Search over strain along [100] under uniaxial stress for the volume per atom of GeSe2 (I-42d)

For GeSe2 (I-42d), the strain along [100] under uniaxial stress is sought at which the volume per atom equals 26.56 Å³ to within 0.02 Å³. The runs are done with PBEsol in VASP. Runs are available only at -2.4, -1.6, -0.8 and 0 %.

At -0.8 %, the first result is 26.69 Å³. So far the value was too high. The next setting, -2.4 %, lies on the side indicated by the fact that stretching a crystal usually gives it more volume. Its result was 26.40 Å³. A linear estimate from the last two results puts the target near -1.52 %. The closest setting is -1.6 %, which gives 26.55 Å³. At -1.6 %, the value 26.55 Å³ lies within the tolerance, and the search ends after three runs.